Among 10 crystals that contain phosphorus, we look for one with a Young's modulus of 112.1 GPa, to within 7.0 GPa. Each candidate is calculated in turn with PET-OMat-S, using UPET. From earlier calculations we already know the formation energy of every candidate. They are collected here.

| candidate | structure | formation energy (eV/atom) |
|---|---|---|
| In4SbAsP2 | P-42m | -0.169 |
| CaMnCoP2 | I-4m2 | -0.875 |
| Cr2AsP | P-6m2 | -0.266 |
| Mn3Ru3AsP2 | P-6 | -0.426 |
| GaB4P5 | Cm | -0.298 |
| SrLiGaP2 | I-4m2 | -0.782 |
| TaNbP2 | C2 | -0.954 |
| Al4As3P | P6_3mc | -0.513 |
| In4SbAsP2 | Amm2 | -0.167 |
| Ru2P | antifluorite | -0.315 |

Among crystals that contain phosphorus, a higher formation energy has mostly gone with a lower Young's modulus in earlier results. We use this to decide which candidate to try.

1. First we calculate In4SbAsP2 (P-42m) and obtain 66.5 GPa.
2. We are below the target, so we move to a lower formation energy and take Ru2P (-0.315 eV/atom). The result is 153.7 GPa.
3. The straight line through the two most recent results meets the target at a formation energy near -0.245 eV/atom. So Cr2AsP is next, at -0.266 eV/atom, and it gives 122.8 GPa.

After three runs, the search ends without a match. Going by the results so far and the rule we used to guide the search, the crystal we want should have a formation energy between -0.266 eV/atom and -0.169 eV/atom. None of the untried candidates lies in that interval. The closest result was that of Cr2AsP, at 122.8 GPa.